At which pressure does In8SiGeO16 (P-1) have a mean nearest-neighbour distance of 1.9648 Å? We accept a deviation of 0.0008 Å. The calculations use PBEsol in VASP 6.6.1. The available settings are 0, 2, 4 and 6 GPa. No other values can be used.

The first run is at 2 GPa. It gives 1.9702 Å. With 6 GPa we get 1.9598 Å. We chose this setting because the last value was too high and pressure usually brings the atoms closer together. From the last two runs, a straight line points to about 4.1 GPa. We use 4 GPa, the nearest available setting. The result is 1.9653 Å. This is close enough to 1.9648 Å. We stop after three runs.